Target: a minimum direct gap of 1.51 eV, within 0.09 eV. Candidates: 8 crystals of space group P-3m1 that contain oxygen. Each is calculated in turn with G0W0@PBE in VASP. Relaxation of the structures was done earlier, with rev-vdW-DF2. Candidates and their known mean atomic mass:

```
candidate,mean atomic mass (u)
Cd3H4O5,35.10
Mg3H4O5,13.08
In2Ge2O5,50.54
Ga2Ge2O5,40.52
Ga2Cd2O5,49.36
Zn3H4O5,23.35
Y2Ge2O5,44.79
Sc2Ge2O5,35.02
```

For crystals of space group P-3m1 that contain oxygen, earlier results indicate that the minimum direct gap is mostly smaller where the mean atomic mass is higher. The search uses this to decide which candidate to try.

Y2Ge2O5 is calculated first. It gives 1.37 eV. Too low, so the search moves to a lower mean atomic mass. Cd3H4O5 has 35.10 u and gives 1.91 eV. A straight line through the last two results puts the target at a mean atomic mass of about 42.28 u. Of the candidates left, Ga2Ge2O5 comes nearest, with 40.52 u. It gives 1.43 eV. This is the one that was looked for, with the target of 1.51 eV met.